Finding the pressure that gives ZrHfN2 (P4/mmm) the wanted density

This page tracks a search: what pressure brings the density of ZrHfN2 (P4/mmm) to 10.80 g/cm³, to within 0.02 g/cm³? The calculations use PBE in CP2K. We can run the calculations only at 0, 3, 6 and 9 GPa.

The first run, at 0 GPa, gives 10.46 g/cm³. With the value too low, we turn to 6 GPa, because pressure raises the density. This run gives 10.69 g/cm³.

From the last two runs, a linear estimate gives about 8.9 GPa. The nearest setting we can use is 9 GPa, and it gives 10.80 g/cm³. This lies within the tolerance, so the search stops here after three runs.